# Transverse speed of sound among crystals that contain cobalt

We look among 16 crystals that contain cobalt for one with a transverse speed of sound of 3.899 km/s, within 0.070 km/s. Each candidate is calculated separately with MACE-MPA-0 in MACE. Before starting, it helps to collect what earlier calculations tell us about the volume per atom of each candidate:

```
candidate       structure  volume per atom (Å³)
FeCoPt               C2/m                 13.24
CoNi4Cu                Cm                 11.06
Co4NiCu3               P2                 11.31
Al8CoNiIr2           C222                 15.17
CoNiSi2Ge2           R-3m                 14.32
CrCoO3                R32                  9.72
MnCoGe2              C2/m                 13.64
Al2CoCu              P2/m                 12.86
MnFe2Co2Ni7         P-4m2                 11.28
Co3Cu2Ru             Pmmm                 11.86
Fe2CoNi3Pt2          Pmmm                 12.58
CoCu2Ag2Rh3            P1                 14.30
CoRu7               P-6m2                 13.56
ZnAlCo       half-Heusler                 15.03
MnCo3Pd2Pt2          Pmmm                 13.72
CoTc                 C2/m                 12.50
```

In earlier work on crystals that contain cobalt, crystals with a larger volume per atom mostly had a lower transverse speed of sound. We rely on this trend, within crystals that contain cobalt, to pick the next candidate.

For Al8CoNiIr2, the first crystal we calculate, the transverse speed of sound is 2.837 km/s.

The result is below target, so Co3Cu2Ru, with a smaller volume per atom of 11.86 Å³, is next. It gives 2.856 km/s.

With the value too low, the next choice is CrCoO3, which has a smaller volume per atom of 9.72 Å³ and gives 3.916 km/s.

This crystal matches the target of 3.899 km/s, and the search ends after three runs.